Which pressure gives AlB7N8 (Cm) the wanted density

The aim is the pressure at which the density of AlB7N8 (Cm) comes to 2.609 g/cm³, within 0.010 g/cm³. The runs use r2SCAN+D3(BJ) in VASP. No setting other than 0, 1, 2 and 4 GPa can be run.

Starting at 1 GPa, the value is 2.404 g/cm³.

The current value is too low, and pressure raises the density. This points to 4 GPa as the next setting. It gives 2.608 g/cm³. The result lies close enough to 2.609 g/cm³, within the tolerance, and the search is complete.